PBEsol+DMFT calculations in w2dynamics, one candidate at a time, seek a maximum instantaneous d-shell moment of 1.66 μB (within 0.04 μB) among 10 crystals that contain cobalt. Before these calculations, each structure was relaxed with r2SCAN. The calculations assume a paramagnet at 600 K.

The maximum lasting d-shell moment of each candidate is known from earlier calculations:

| candidate | max. lasting moment of a d shell (μB) |
|---|---|
| TiAlCo2 (P4/mmm) | 0.298 |
| FeCo (CsCl type) | 2.415 |
| NbCo2Pt (Heusler) | 0.723 |
| CoNi3Ag4 (R3m) | 1.727 |
| TiNbCo4 (P4_122) | 0.299 |
| MnCo2Ge (Heusler) | 3.404 |
| Fe7Co (Fm-3m) | 1.644 |
| Co6NiPd (Pmm2) | 0.963 |
| ZnFeCo2 (Heusler) | 2.477 |
| CoAuSn (I4/mmm) | 0.477 |

Among crystals that contain cobalt, those with a larger maximum lasting d-shell moment have mostly had a larger maximum instantaneous d-shell moment in earlier results, and the choice of candidates follows this.

For FeCo, the first candidate, the maximum instantaneous d-shell moment is 2.68 μB. To bring the value down, Co6NiPd with a smaller maximum lasting d-shell moment (0.963 μB) is calculated next: 1.68 μB. The result is within the tolerance, and this crystal is the one sought.